Screening crystals that contain cadmium for a given transverse speed of sound

The task is to find, among 15 crystals that contain cadmium, one whose transverse speed of sound is 2.265 km/s to within 0.040 km/s. Each candidate is calculated in turn with LDA in VASP. The table below lists the mean atomic mass of each candidate, which is already known.

| candidate | structure | mean atomic mass (u) |
|---|---|---|
| Al2Cd | CdI2 type | 55 |
| HgCdTe2 | P-4m2 | 142 |
| Cd6SeS5 | P3m1 | 76 |
| Cd4Te2SeS | Pmm2 | 102 |
| CdAg | P4/mmm | 110 |
| MgZn2CdO4 | P3m1 | 41 |
| CdZnS2 | P-4m2 | 60 |
| Cd2Si | antifluorite | 84 |
| Zn3Cd2Se2S3 | R3m | 68 |
| BeCdSeS | P3m1 | 58 |
| MgCdGe | half-Heusler | 70 |
| CdHgS2 | P-4m2 | 94 |
| ZnCdSb3I | Cc | 112 |
| Mg4CdO5 | Immm | 29 |
| ZnCdSe2 | P-4m2 | 84 |

For crystals that contain cadmium, earlier results give a useful rule: the mean atomic mass and the transverse speed of sound mostly move in opposite directions, so a higher mean atomic mass points to a lower transverse speed of sound. We let this guide the search. For HgCdTe2, our first candidate, the calculation gives 1.451 km/s. Too low. We therefore choose ZnCdSb3I, with a lower mean atomic mass of 112 u, and obtain 1.695 km/s. Drawing a straight line through the two latest results, we expect the target at a mean atomic mass of about 42 u. We take MgZn2CdO4, at 41 u, and obtain 2.423 km/s. From the last two results, a straight line suggests a mean atomic mass of roughly 56 u. Among the candidates still open, Al2Cd is closest with 55 u. It gives 1.714 km/s. After four runs, the search ends without a match. The results so far, together with the rule that guided the search, place the wanted crystal at a mean atomic mass between 41 u and 55 u, but none of the untried candidates falls in that range. The closest result was that of MgZn2CdO4, at 2.423 km/s.